This section determines the share of W replaced by Re for which the lattice parameter a of NbVW2 (P2/m) is 5.2326 Å within 0.0010 Å. All runs use PBE in the unnamed code. Runs are available at 0, 6.25, 12.5 and 25 % and at no intermediate or further settings.

Starting at 12.5 %, the calculated value is 5.2360 Å.

Too high a value was obtained. With only one run the direction is unknown, so a second one is done at 25 %. It gives 5.2299 Å. The search ends without a setting that fits. Between 12.5 % and 25 %, two neighbouring settings, the result passes 5.2326 Å, yet neither is close enough. The best is 25 % at 5.2299 Å. Interpolating linearly gives about 19.5 % for the target.